### NbWS4 (single layer): adjusting biaxial strain in its plane to reach a chosen work function

We determine the biaxial strain in its plane for which the work function of NbWS4 (single layer) equals 6.14 eV within 0.01 eV, and we do so by running r2SCAN calculations in the unnamed plane-wave code. We can only run the calculations at -1.5, 0, +1.5 and +3 %.

At 0 %, our first run yields 6.07 eV. The result falls short of the target. To find the direction, we need a second run, and at -1.5 % it gives 6.05 eV. The last step goes in the wrong direction, so we try +1.5 %, on the other side. This gives 6.10 eV. From a linear estimate based on the last two runs, we expect the target near +3.9 %. We run at +3 %, the closest available setting, and obtain 6.13 eV. This lies within the tolerance of the target, so the search ends after four runs.